Which of 10 films with (11-20) faces that contain arsenic has an ionisation energy of 4.790 eV, to within 0.040 eV? We calculate the ionisation energy for one candidate at a time, using r2SCAN in VASP.

Earlier calculations give the band gap for every candidate, as shown here.

| candidate | crystal structure | film | band gap (eV) |
|---|---|---|---|
| Al3As2P(11-20) | P3m1 | 4.0 Å | 2.451 |
| Ga4CdAs4S(11-20) | R3m | 4.0 Å | 2.078 |
| In2SbAs(11-20) | P3m1 | 8.9 Å | 1.230 |
| Ga4SbAsP2(11-20) | R3m | 8.1 Å | 1.232 |
| In2AsP(11-20) | P3m1 | 6.3 Å | 1.423 |
| CaAgAs(11-20) | P6_3/mmc | 6.6 Å | 0.343 |
| AlIn2SbAs2(11-20) | P3m1 | 6.5 Å | 0.639 |
| Ga2AsP(11-20) | R3m | 3.9 Å | 2.028 |
| B3AsP2(11-20) | P3m1 | 8.1 Å | 0.775 |
| AlGaAsP(11-20) | P3m1 | 7.9 Å | 1.975 |

Among films with (11-20) faces that contain arsenic, a larger band gap has mostly gone with a higher ionisation energy in earlier results, and this helps us decide what to try next.

The search starts with B3AsP2(11-20), for which we obtain 5.719 eV. Since the value is too high, we look for a smaller band gap. CaAgAs(11-20) has 0.343 eV, and its result is 4.519 eV. Using a linear estimate from the last two results, the target should lie at a band gap of about 0.441 eV. The nearest candidate left is AlIn2SbAs2(11-20), at 0.639 eV, which gives 5.186 eV. Let us take stock after three runs. The results and the rule we followed both point to band gap between 0.343 eV and 0.639 eV for the crystal we are looking for. Unfortunately, no untried candidate lies in that window, and so we stop. For the record, CaAgAs(11-20) came closest, with 4.519 eV.